We search 8 crystals of space group Pmn2_1 for a minimum direct gap of 1.32 eV, within 0.02 eV, calculating one candidate after another with G0W0@PBE in VASP. The crystal structures were relaxed beforehand with rev-vdW-DF2, a different method from the one used here.

For all candidates the mean atomic mass is known in advance:

| candidate | mean atomic mass (u) |
|---|---|
| Ge2IN | 71.5 |
| SnPbTeSe | 133.1 |
| Ge2SeS | 64.1 |
| GeSnSe2 | 87.3 |
| GeSnS2 | 63.9 |
| GePbPBr | 97.7 |
| Sn2SeS | 87.1 |
| SnPbTeS | 121.4 |

For crystals of space group Pmn2_1, earlier results point to a pattern: when the mean atomic mass is higher, the minimum direct gap is mostly smaller. We choose candidates with that in mind.

The first calculation, for Ge2SeS, gives a minimum direct gap of 1.42 eV.

Too high. We move to a higher mean atomic mass and take Ge2IN, with 71.5 u, which gives 1.34 eV.

This is the crystal we were after, found after two runs.